The aim is to find the shear strain between [1-100] and [11-20] for which ZnCdTe2 (R3m) has a minimum direct gap of 0.67 eV, with a tolerance of 0.01 eV. Each run is a calculation with PBEsol in VASP. Keep in mind that runs exist for 0, +1.12, +2.25 and +3.38 % only.

Starting at 0 %, we obtain 0.71 eV. The first run was made at an extreme setting, and the result was above the target. Only one side of the range is left to try. With +1.12 % the value is 0.68 eV. With this result the target of 0.67 eV is met, and the search ends.